### Control of the volume per atom of GaInN2 (Cm) by way of the strain along [100] under uniaxial stress

At which strain along [100] under uniaxial stress does the volume per atom of GaInN2 (Cm) reach 13.88 Å³, within 0.01 Å³? Calculations with PBE in VASP are used to find out. The accessible settings are limited to -1.6, -0.8, 0, +0.8 and +1.6 %.

A first calculation at 0 % yields 13.83 Å³.

So far the result is too low. It is known that stretching a crystal usually gives it more volume. The search therefore moves to +1.6 %, which gives 13.93 Å³.

By a linear estimate from the two most recent runs, the target lies at about +0.80 %. At +0.8 %, the nearest available setting, the result is 13.88 Å³.

This is within the tolerance, and the search ends.